Adjustment of biaxial strain in the (001) plane to reach a target band gap in NaTaO3 (cubic perovskite)

The search concerns NaTaO3 (cubic perovskite) and asks which biaxial strain in the (001) plane brings its band gap to 2.30 eV, within 0.01 eV. The answer is obtained from PBE calculations in Elk 10.4.9. Prior to these calculations, the structures had been relaxed with LDA. Calculations are available only at 0, +1, +2 and +3 %.

The first run, at +3 %, gives 2.24 eV. A value that is too low at the very edge of the range leaves only one direction open. Accordingly, +1 % is tried next, with a result of 2.36 eV. A linear estimate from the last two runs places the target at about +2.0 %. The run is made at +2 %, the nearest available setting, and gives 2.30 eV. This lies within the tolerance, and no further runs are required.

For reference, all runs are collected in the table below in chronological order.

| strain (%) | band gap (eV) |
|---|---|
| 3 | 2.24 |
| 1 | 2.36 |
| 2 | 2.30 |